Screening crystals that contain antimony for a given maximum zone-centre phonon frequency without LO shift

Which of the 15 crystals that contain antimony has a maximum zone-centre phonon frequency without LO shift within 20 cm⁻¹ of 116 cm⁻¹? I calculated the candidates in turn with PBEsol, using VASP.

From earlier calculations, the mean nearest-neighbour distance is already available for all candidates:

| candidate | structure | mean nearest-neighbour distance (Å) |
|---|---|---|
| B4SbAsP2 | Pmm2 | 2.02 |
| GaSbAsP | Pmm2 | 2.47 |
| BaBe2Sb2 | I4/mmm | 2.73 |
| Al3InSb2As2 | Amm2 | 2.56 |
| Ga5InSb3As3 | Cm | 2.52 |
| Al3Sb2P | I-4m2 | 2.54 |
| CdAuSb | half-Heusler | 2.84 |
| AlPb2SbO6 | P4/mmm | 2.09 |
| AlInSbN | P-4m2 | 2.23 |
| Al3SbP2 | I-4m2 | 2.44 |
| Sn2SbI | P-6m2 | 3.14 |
| TlNiSb2 | P-4m2 | 2.56 |
| InAuSb | P4/nmm | 2.87 |
| AlGaInSb3 | Cm | 2.68 |
| ZnAlSbS | R3m | 2.42 |

The choice of the next candidate is guided by earlier results for crystals that contain antimony, in which a larger mean nearest-neighbour distance mostly coincided with a lower maximum zone-centre phonon frequency without LO shift.

Starting with TlNiSb2, the result is 281 cm⁻¹.

Since the result is above the target, I chose a crystal with a larger mean nearest-neighbour distance, namely CdAuSb (2.84 Å), which gave 113 cm⁻¹.

This crystal is therefore the one that was sought.